**Screening of point defects in crystals that contain rhodium for a chosen substitution energy**

Which of 11 point defects in crystals that contain rhodium comes to a substitution energy of -5.0 eV, within 0.1 eV? Calculations with PET-MAD-S 1.6 in UPET, made one candidate at a time, answer this. Earlier calculations give the distance to the site's neighbours for every candidate, as shown below.

```
candidate   crystal structure                                                              defect  mean distance to neighbours (Å)
RhO2                 P4_2/mnm                                          Al-doped, cell of 24 atoms                           1.8984
CuRh2Se4               spinel                                          Bi-doped, cell of 28 atoms                           2.6743
LaRhGe3                  I4mm                                          Sn-doped, cell of 25 atoms                           2.6885
Al4CuRh                  I422                                          Cd-doped, cell of 24 atoms                           3.0360
Al5Rh4Ir                 P4/m                                          Sn-doped, cell of 30 atoms                           2.6440
Rh2Ru5                   C2/m                                          Au-doped, cell of 35 atoms                           2.7400
RhIr3O8                  Cmmm                                          In-doped, cell of 24 atoms                           2.0916
Li2Ga4PtRh               R-3m  Sn-doped, +2% biaxial strain in the (0001) plane, cell of 32 atoms                           2.9101
Li4HgRh2Si                R3m                                          Ge-doped, cell of 32 atoms                           2.5679
ThRhSi3                  I4mm                                          Al-doped, cell of 25 atoms                           2.5220
YRh3B                   Pm-3m                                          Hf-doped, cell of 35 atoms                           2.8666
```

Earlier results show a tendency among point defects in crystals that contain rhodium: a larger distance to the site's neighbours mostly goes with a higher substitution energy. This served as a guide for the choice. I began with Ge-doped Li4HgRh2Si, which gave 0.2 eV. This is too high, so I turned to a crystal with a smaller distance to the site's neighbours: Al-doped RhO2, whose distance to the site's neighbours is 1.8984 Å. It gave -5.0 eV. Its value matches the target of -5.0 eV within the tolerance, so this is the crystal I was looking for.